This search asks which share of Si replaced by Al gives Si3N4 (P6_3/m) a lattice parameter c of 2.9185 Å, to within 0.0010 Å. Each step is a PBEsol calculation in VASP 6.6.1. We can compute the crystal only at 0, 5.56, 8.33 and 16.67 %.

We start at 0 % and obtain 2.9111 Å.

The search starts at an extreme setting, and the value there is too low. That leaves only one direction to go. Setting 5.56 % comes next and yields 2.9187 Å.

This result lies close enough to the target of 2.9185 Å, and the search ends after two runs.